We are looking for a crystal among 17 crystals that contain antimony whose Debye temperature is 205.56 K, to within 4.00 K. Each candidate is calculated with PET-MAD-S 1.6 in UPET 0.3.1, one after the other.

Below is the mean atomic mass of each candidate, which is available before any of the new calculations.

```
candidate	structure	mean atomic mass (u)
In2SbP	P3m1	95.6
AlIn2Sb2As	I-4m2	95.8
Ca3Ag3SbP2	P-62m	69.7
GaIn2Sb2As	Cm	103.0
Al2GaIn5Sb2As6	Pm	86.9
Li4AgAuSb2	P-4m2	72.0
CuAuSnSb	P3m1	125.2
Ga4SbAs2P	Pm	72.7
Ga6Sb3As2P	Cm	80.4
AlGa4Sb5	I-4m2	91.5
GaSb	I-4m2	95.7
GaIn3Sb4	Cm	112.7
Al3GaSb3As	Cm	73.9
K4CdSb2	R-3m	73.2
Al3GaSb3As	Pm	73.9
AlGa2In3Sb6	Cm	103.5
Al2GaInSb4	Amm2	90.7
```

Within crystals that contain antimony, earlier results link a higher mean atomic mass to a lower Debye temperature in most cases. This relation shapes the choice of candidates.

1. A first run for Ga4SbAs2P yields 321.61 K.
2. Since the value is too high, we picked GaIn3Sb4, which has a higher mean atomic mass of 112.7 u. The result is 205.99 K.

With this value inside the tolerance, the search is complete and this crystal is the answer.